For NaF (rock salt), the share of Na replaced by K is sought that gives a lattice parameter a of 5.0631 Å, with a tolerance of 0.0400 Å. All runs use PET-MAD-S 1.6 in UPET 0.3.1. The available settings are limited to 0, 25, 50, 75 and 100 %, and each run uses one of these.

Run 1, at 75 %, gives 5.2049 Å. With the result above the target and only one point available, a probe at 50 % follows and yields 5.0583 Å. This meets the target of 5.0631 Å within the tolerance, and the search stops here. Interpolated between neighbouring runs, exactly 5.0631 Å falls at about 50.8 %.